The task is to find, among 8 crystals that contain aluminium, one whose elastic constant C11 equals 109 GPa within 10 GPa. Calculations with LDA in VASP are done one candidate at a time. The formation energy of each candidate is known from earlier calculations. The values are listed below.

| candidate | formation energy (eV/atom) |
|---|---|
| AlGaSbAs (P3m1) | -0.24 |
| TiAlCu (half-Heusler) | -0.20 |
| Al2AuPd (Heusler) | -0.63 |
| ScAlInN3 (P3m1) | -1.22 |
| Al5AsP4 (R3m) | -0.57 |
| YSc2AlN4 (R3m) | -1.97 |
| AlAgGe (half-Heusler) | 0.10 |
| NaAlGe (half-Heusler) | -0.09 |

Earlier results suggest a rule that holds for crystals that contain aluminium. Where the formation energy is higher, the elastic constant C11 is mostly lower. We follow this rule in choosing candidates.

The search starts with YSc2AlN4, which gives 411 GPa.

Too high. We move to a higher formation energy and select Al5AsP4, with -0.57 eV/atom. There the value is 157 GPa.

The last two results define a straight line. It reaches the target at a formation energy of about -0.31 eV/atom. Among those left, AlGaSbAs is closest, at -0.24 eV/atom, and gives 118 GPa.

This is the crystal we were looking for.